### Shear strain between [0001] and [1-100] needed for a given minimum direct gap in MgZn2HgO4 (P3m1)

This search varies the shear strain between [0001] and [1-100] for MgZn2HgO4 (P3m1). The target is a minimum direct gap of 1.907 eV, give or take 0.007 eV. The calculations use r2SCAN0 in VASP. The geometries used here were relaxed with PBE first. The settings available for runs are 0, +2.25, +4.5 and +6.75 %, and no others.

We start at +2.25 %. The result is 1.833 eV.

Too low so far. To find the direction, we try +4.5 %. The result is 1.911 eV.

The target of 1.907 eV is reached at +4.5 %, where the value is 1.911 eV.